The target is a band gap of 1.91 eV, within 0.10 eV, among 13 crystals of space group Amm2. Calculations with LAK in VASP 6.6.1 were done for one candidate at a time. All structures had first been relaxed with PBEsol, and these relaxed structures were then used for the calculations. The table below gives the mean atomic mass of every candidate, which was known beforehand.

```
candidate,mean atomic mass (u)
Ge7Sn,78
GaIn3P4,67
Fe4Co2NiPt,74
KNbO3,36
VPb2SbO6,68
Hf2Ga3Au3,145
LiNbO3,30
Au2PbCO,126
Mn3W3B4,76
KPbBr3,97
Zr2HfSiO8,43
NaNbO3,33
W3TeO12,54
```

The choice of candidates was guided by earlier results for crystals of space group Amm2, in which a higher mean atomic mass is mostly accompanied by a smaller band gap.

For the first candidate, NaNbO3, the band gap is 2.65 eV.

The value is above the target, so the next candidate has a higher mean atomic mass. This is W3TeO12 (54 u), which gives 1.93 eV.

As this falls within the tolerance, this crystal is the one sought, and no further crystals were examined.